The aim is to find the biaxial strain in the (001) plane that brings the in-plane stress of Na2Mg2CS (P4mm) to 0.97 GPa with a tolerance of 0.10 GPa. Calculations are carried out at the SevenNet-l3i5 level in SevenNet. No settings other than -1.5, -0.75, +0.75 and +1.5 % were included in the calculations.

At −0.75 %, the first run returns −0.66 GPa.

The present value is too low. Because more stretching needs more tensile stress, the appropriate next setting is +1.5 %, and this yields 1.03 GPa. Agreement with 0.97 GPa is thus achieved within the tolerance, concluding the search after two runs.